This search looks for the biaxial strain in the (001) plane at which the longitudinal speed of sound of Rb2Se (antifluorite) comes to 2.78 km/s, within 0.01 km/s. Each run uses PBEsol in Quantum ESPRESSO 7.5. Only the values -1.2, 0, +1.2 and +2.4 % can be sampled in the calculations.

The first run, at 0 %, gives 2.74 km/s. The result is below the target. A single run cannot show the direction, so the next run is at +2.4 %. It gives 2.65 km/s. From a straight line through the last two points, the target lies at about -1.1 %. The run at -1.2 % gives 2.78 km/s. This result lies close enough to the target of 2.78 km/s. The search stops after three runs.